For TaN (WC type), we want a density of states near the Fermi level of 0.99 states/eV per atom (within 0.03 states/eV per atom) and ask which thickness of a film with (11-20) faces gives it. Calculations with r2SCAN in VASP 6.6.1 were used to find out. Before these calculations, the crystal structures had been relaxed with PBEsol. Only the settings 4.4, 5.9, 7.3 and 8.8 Å were possible for the runs.

The run at 5.9 Å comes out at 0.54 states/eV per atom. The result is too low. With only one point the direction is unclear, so we checked 8.8 Å as well: 0.47 states/eV per atom. The last step went the wrong way, so we tried 4.4 Å, on the other side. It gives 1.01 states/eV per atom. We stopped here, since this result is within the tolerance. In total the search took three runs.